**The density of Sc2PBr (P4/mmm) as a function of pressure**

We searched for the pressure that brought the density of Sc2PBr (P4/mmm) to 4.62 g/cm³, to within 0.03 g/cm³, using PBE calculations in CP2K 2026.2. Only a fixed set of settings was available for the simulations: 0, 4, 8 and 12 GPa.

The search began at 12 GPa, which gave 4.96 g/cm³. The value so far was too high. Since pressure raises the density, the next run used 8 GPa, which gave 4.80 g/cm³. The last two runs, joined by a straight line, pointed to roughly 3.5 GPa. At 4 GPa, the closest setting on offer, the result was 4.62 g/cm³. This result fell within the tolerance, so no further runs were needed. In all, the search took three runs.